### Matching a prescribed volume per atom within a set of crystals of space group P6/mmm that contain chlorine

Which of 12 crystals of space group P6/mmm that contain chlorine has a volume per atom of 28.18 Å³, within 0.60 Å³? I calculate the volume per atom candidate by candidate with PBE in the unnamed code. Known beforehand is the mean atomic mass of each candidate, as listed here:

| candidate | mean atomic mass (u) |
|---|---|
| TlCl5 | 64 |
| Al3Cl | 29 |
| Be2Cl | 18 |
| Al2Cl2F | 29 |
| AlSi2Cl | 30 |
| EuCl3 | 65 |
| Ba2BCl | 80 |
| AgCl | 72 |
| BaBCl3 | 51 |
| SnCl | 77 |
| LaAl2Cl | 57 |
| Al4Cl | 29 |

Among crystals of space group P6/mmm that contain chlorine, a higher mean atomic mass has mostly gone with a larger volume per atom in earlier results. I let this guide my choice.

My first calculation is for Ba2BCl. It gives 36.21 Å³.

Since the result exceeds the target, I choose LaAl2Cl, with a lower mean atomic mass of 57 u. It yields 27.34 Å³.

From a straight line through the previous two points, I expect the target at a mean atomic mass of roughly 59 u. I calculate TlCl5 (64 u), the nearest one left, and obtain 28.52 Å³.

This is the crystal sought. The search is complete.